For GaBAsN (P-6m2), the pressure was sought at which the calculated lattice parameter a equals 3.2656 Å within 0.0006 Å. All runs used r2SCAN+rVV10 in VASP. Runs are restricted to 0, 0.5, 1, 1.5 and 2 GPa.

The search begins at 2 GPa, where the result is 3.2639 Å. Given that pressure usually shortens the lattice parameters, and that the value so far is too low, the next setting is 1 GPa. It gives 3.2700 Å. Joining the last two runs by a straight line gives an estimate of about 1.72 GPa, and the closest setting that can be used, 1.5 GPa, gives 3.2668 Å. No available setting meets the target. Between the neighbouring settings 1.5 GPa and 2 GPa the results bracket 3.2656 Å, but both lie outside the tolerance. Linear interpolation gives about 1.71 GPa for the target, and the closest result is that of 1.5 GPa, at 3.2668 Å.

For reference, the runs discussed above are summarized below in chronological order.

```
pressure (GPa),a (Å)
2,3.2639
1,3.2700
1.5,3.2668
```